# Target density of KNbO3 (R3m) via control of share of K replaced by Rb

Objective: find the share of K replaced by Rb at which the density of KNbO3 (R3m) reaches 5.58 g/cm³ within 0.05 g/cm³. Each run is a PBEsol calculation in the unnamed code. Runs are available only at the following settings: 0, 33.3, 66.7 and 100 %.

At 33.3 %, the calculated value is 4.98 g/cm³.
The value is too low, and the direction of change is not yet known. A second run at 100 % gives 5.60 g/cm³.
This meets the target within the tolerance, which concludes the search.
The exact target value of 5.58 g/cm³ lies at about 97.8 %, according to interpolation between runs.